Si2GeN4 (R3m): reaching a target uniaxial stress by varying the strain along [1-100] under uniaxial stress

At which strain along [1-100] under uniaxial stress does the uniaxial stress of Si2GeN4 (R3m) reach -5.458 GPa, within 0.800 GPa? We answer this with calculations using CHGNet 0.3.0 in the chgnet package. Settings in between cannot be run. The allowed settings are -2.4, -1.2, +1.2 and +2.4 %.

The first setting tried is -2.4 %. It yields -7.869 GPa. The last result was too low. The next step follows from the fact that more stretching needs more tensile stress. We therefore try +1.2 %. The run gives 4.018 GPa. By a straight line through the last two points, the target lies at about -1.7 %. We run at -1.2 %, the nearest setting. This gives -3.897 GPa. The settings -2.4 % and -1.2 % are neighbours. The target of -5.458 GPa lies between their results. Neither result is within the tolerance. The closer one is -1.2 %, with -3.897 GPa. A straight line between the two results reaches -5.458 GPa at about -1.7 %.